## Finding the pressure at which Fe2Co2Ni (C2/m) reaches a target lattice parameter b

For Fe2Co2Ni (C2/m), the aim is to find the pressure at which the lattice parameter b comes to 2.455 Å, within 0.002 Å, using PBE calculations in VASP. Only the settings 0, 2.5, 5 and 10 GPa were available for the runs.

The first run, at 0 GPa, gives 2.493 Å. It is known that pressure usually shortens the lattice parameters. With the present value too high, the next run therefore uses 2.5 GPa, which yields 2.483 Å. A straight line through the last two runs reaches the target at about 9.5 GPa. The nearest available setting is 10 GPa, and it gives 2.455 Å. The tolerance is satisfied at this point, which concludes the search.